Target: a density of 6.453 g/cm³, within 0.400 g/cm³. Candidates: 13 crystals that contain gold. Method: PBEsol in VASP, one candidate per run.

The mean atomic mass of each candidate is already known and is listed below.

| candidate | structure | mean atomic mass (u) |
|---|---|---|
| SrLi3AuSb2 | R3m | 78 |
| K6CuAuO2 | P-6m2 | 53 |
| AgAu2 | CdI2 type | 167 |
| ZrMnAu | C2/m | 114 |
| Cs2Zr2Au2PN3 | Fmm2 | 92 |
| Cu3Au | I4/mmm | 97 |
| Mn3Au2PtSb3 | P3m1 | 124 |
| EuAu3 | Fm-3m | 186 |
| NaAgAu2F8 | I422 | 56 |
| ZnAu2SiSe2S2 | C2 | 89 |
| InAu2Sb | P-6m2 | 158 |
| In2CoAu4Sn | Pmm2 | 149 |
| InNi2AuBi | P3m1 | 128 |

The selection uses a trend from earlier results for crystals that contain gold: where the mean atomic mass is higher, the density is mostly higher.

K6CuAuO2 is calculated first and gives 2.897 g/cm³. Below target. Next is ZnAu2SiSe2S2, with a higher mean atomic mass (89 u). Result: 6.806 g/cm³. This is the required crystal. The search is complete after two runs.